Calculations with PET-MAD-S 1.6+D3(BJ) in UPET are used to search 16 crystals that contain lithium for one with a Young's modulus of 130.60 GPa, within 6.00 GPa. Only one candidate is calculated at a time. The table below lists the volume per atom of the candidates, taken from earlier calculations.

| candidate | volume per atom (Å³) |
|---|---|
| BaLiTeF (P4/nmm) | 24.220 |
| LiZrAlPd (F-43m) | 15.635 |
| NaLi2F3 (Immm) | 9.342 |
| LiAsH6 (R-3) | 8.785 |
| Li2ScBiS4 (C2/m) | 19.222 |
| NaLiZrMoO6 (R3) | 11.521 |
| Li2GaInS4 (I-42m) | 20.740 |
| Li2AgPSe4 (I-42m) | 22.532 |
| Li3BiSe3 (R3c) | 22.132 |
| LiWBiO6 (Imma) | 15.707 |
| Li4AgF5 (C2/m) | 9.489 |
| Li2Zn2AsP (P-4m2) | 15.888 |
| Li2InBiS4 (C2/m) | 19.613 |
| Li2BiSbO6 (R3) | 10.746 |
| LiBiI4 (Imma) | 36.995 |
| Na3Li3I2Cl4 (P2/m) | 22.075 |

For crystals that contain lithium, earlier results indicate that the Young's modulus is mostly lower where the volume per atom is larger. This trend is used in choosing the next candidate. The first candidate chosen is Li2AgPSe4. Its Young's modulus is calculated as 35.76 GPa. This is too low, so a crystal with a smaller volume per atom is taken next: Li2BiSbO6, whose volume per atom is 10.746 Å³. It gives 216.11 GPa. Drawing a straight line through the two most recent results places the target near a volume per atom of 16.334 Å³. The candidate closest to this is Li2Zn2AsP (15.888 Å³), which yields 125.58 GPa. The target of 130.60 GPa is met by Li2Zn2AsP, for which 125.58 GPa is obtained. In all, three runs were needed.